For W (bcc), the aim is a mean nearest-neighbour distance of 2.722 Å, within 0.001 Å, by adjusting the pressure. Each run is calculated with PET-OMAD-S in UPET. Runs could be performed at 0, 2, 4 and 8 GPa and at no other settings.

The first run, at 0 GPa, gives 2.732 Å. The result is too high, and because pressure usually brings the atoms closer together, the search moves to 4 GPa, where the value is 2.720 Å.

Since the target falls between the results at 0 GPa and 4 GPa, the next run is at 2 GPa, which gives 2.726 Å. Between the neighbouring settings 2 GPa and 4 GPa the value passes through the target of 2.722 Å, but neither result is within the tolerance. Of the two, 4 GPa comes closest, with 2.720 Å. Interpolating linearly, the target would be reached near 3.3 GPa.